To find the pressure that gives VSi5C6 (P-4m2) a density of 3.458 g/cm³ (within 0.008 g/cm³), I ran SIESTA 5.4.2 with PBEsol at several settings. The calculations can only be done at 0, 2.5, 5, 7.5 and 10 GPa, so those are the values to pick from.

First I tried 0 GPa. The result was 3.418 g/cm³. The value so far is too low. We know that pressure raises the density. So I tried 5 GPa next. It gives 3.496 g/cm³.

Drawing a straight line through the last two points gives about 2.6 GPa. The closest I could run was 2.5 GPa, which gave 3.457 g/cm³. This lies within the tolerance of the target. The search took three runs.